One candidate at a time, PBEsol calculations in VASP are used to find which of 10 films that contain indium reaches an electron affinity of 3.981 eV, to within 0.070 eV. From earlier calculations, the band gap is available for every candidate. These values are tabulated below.

\begin{tabular}{lrrr}
\hline
candidate & crystal structure & film & band gap (eV) \\
\hline
AlGa3In2As6(10-10) & P31m & 12.3 Å & 0.99 \\
AlInSe3(11-20) & R3c & 10.0 Å & 0.85 \\
In5As4P(100) & I-4m2 & 4.3 Å & 1.48 \\
Al4InAs3P2(11-20) & R3m & 6.0 Å & 0.34 \\
In5Sb2As3(100) & I-4m2 & 8.9 Å & 0.62 \\
Hf2In2O7(010) & C2/m & 13.5 Å & 2.61 \\
AlIn4Sb2P3(010) & R3m & 6.4 Å & 0.37 \\
AlIn4AsP4(11-20) & R3m & 6.2 Å & 0.55 \\
Sc3AlInN5(110) & I4mm & 4.5 Å & 0.69 \\
Sc2Al3InN6(10-10) & P31m & 4.9 Å & 1.62 \\
\hline
\end{tabular}

Among films that contain indium, earlier results indicate that a larger band gap mostly goes with a smaller electron affinity. The choice of candidates was guided by this.

Starting with Al4InAs3P2(11-20), an electron affinity of 5.056 eV is obtained.

Above target, hence a candidate with a larger band gap: In5As4P(100) (band gap 1.48 eV) gives 3.651 eV.

From a straight line through the latest two points, a band gap of about 1.21 eV is expected. AlGa3In2As6(10-10) (0.99 eV) is calculated next: 3.992 eV.

This matches the target within the tolerance, and the search ends with this crystal.